## Finding the pressure that gives GeTe (R3m) a chosen mean nearest-neighbour distance

Using optB88-vdW in VASP, we look for the pressure that brings the mean nearest-neighbour distance of GeTe (R3m) to 2.8522 Å, within 0.0010 Å. The set of possible runs is fixed: 0, 1, 2 and 4 GPa.

Starting at 0 GPa, the result is 2.8563 Å.

The value so far is too high. Since pressure usually brings the atoms closer together, the next run moves to 1 GPa, which gives 2.8492 Å. The target of 2.8522 Å sits between the values for the adjacent settings 0 GPa and 1 GPa, and neither lies within the tolerance. The search therefore stops with no setting found. The best of the two is 1 GPa, at 2.8492 Å, and linear interpolation suggests the target would be reached at about 0.6 GPa.